Finding a crystal with a target band gap among crystals that contain silicon

This search targets a band gap of 1.688 eV (within 0.200 eV) among 11 crystals that contain silicon. I calculate candidates one by one with PBE0@PBE in GPAW 26.7.0. All structures were relaxed with PBEsol prior to the calculations reported here.

I use the known mean atomic mass of the candidates, given below, to guide the search.

```
candidate,structure,mean atomic mass (u)
Si2PbN4,Pm,45.63
Li4SiO4,P-1,13.32
SiGe,zinc blende,50.36
Si3GeSn2,I-4m2,65.72
ZnSiN2,P3m1,30.37
Mg2SiGeN4,P2_1,25.67
Li8SiO6,P6_3cm,11.97
Si10GeSn,Cm,39.35
Hf2SiGeO8,I-4m2,48.81
SiGe,wurtzite,50.36
SiSn3Se4S4,P1,69.03
```

I guide the selection by a trend seen in earlier results for crystals that contain silicon: a higher mean atomic mass mostly comes with a smaller band gap.

1. Li8SiO6 is calculated first and gives 7.114 eV.
2. The result exceeds the target. I therefore choose SiGe (zinc blende), whose mean atomic mass is higher at 50.36 u, and obtain 1.694 eV.

This crystal is the one sought, as its value is close enough to 1.688 eV to meet the tolerance.